The task is to locate the pressure for which the volume per atom of YGa2 (P6/mmm) equals 20.816 Å³, with a tolerance of 0.050 Å³. All runs use r2SCAN in the unnamed code. Calculations are available only at 0, 1, 2 and 4 GPa, so the question can be answered only for these settings.

The first run, at 4 GPa, gives 19.894 Å³. Given that pressure lowers the volume per atom, and that the present value is too low, the setting 1 GPa follows. Its result is 20.573 Å³. The last two runs, joined by a straight line, point to roughly -0.1 GPa. Since 0 GPa is the nearest setting available, it is calculated next and gives 20.826 Å³. In total three runs were needed, as this result falls within the tolerance.